**Setting the mean nearest-neighbour distance of Mo3Sb7 (Im-3m) through the strain along [001] under uniaxial stress**

This section describes how I searched for the strain along [001] under uniaxial stress at which the mean nearest-neighbour distance of Mo3Sb7 (Im-3m) equals 2.8133 Å within 0.0006 Å, with calculations at the r2SCAN level in VASP 6.6.1. Only -2, -1, 0, +1 and +2 % can be used as settings.

Starting at 0 %, I obtain 2.8111 Å.

The value so far is too low. Since stretching a crystal usually moves its atoms apart, I moved to +1 %, which gave 2.8130 Å.

This is within the tolerance of the target, so I stopped the search here.